### Finding the right band gap among crystals that contain calcium

We looked among 11 crystals that contain calcium for one whose band gap came to 2.042 eV, within 0.200 eV, calculating one candidate after another with LAK in VASP 6.6.1. The calculations started from structures that had already been relaxed with PBEsol. The known mean atomic mass of the candidates is shown in the following table.

| candidate | mean atomic mass (u) |
|---|---|
| SrCaHf2O6 (P4/mmm) | 58.07 |
| Ca2PI (R-3m) | 59.51 |
| CaGaAgSb2 (P3m1) | 92.24 |
| CaZn3O4 (P3m1) | 37.53 |
| BaCaBr2F2 (R3m) | 62.54 |
| Ca3SbPO8 (R3m) | 30.84 |
| CaZrPt6B (P4mm) | 145.84 |
| CaZr2PbO6 (P4/mmm) | 52.57 |
| CaH12Cl2O6 (P321) | 10.43 |
| Ca2TiSnO6 (P4/mmm) | 34.27 |
| CaPd2 (cubic Laves) | 84.31 |

Previous calculations on crystals that contain calcium had shown a tendency for the band gap to be smaller when the mean atomic mass was higher. That tendency guided which candidate came next. The search began with SrCaHf2O6, which gave 4.554 eV. The value was too high, pointing to a higher mean atomic mass. The next candidate, CaGaAgSb2 with 92.24 u, gave 0.000 eV. According to a linear estimate, the target corresponded to a mean atomic mass of about 76.92 u. The best match left was CaPd2, at 84.31 u, giving 0.000 eV. The result fell short, so a crystal with a lower mean atomic mass came next. Ca2PI, at 59.51 u, gave 2.151 eV. This was the crystal in question, since its value lay within the tolerance of the target.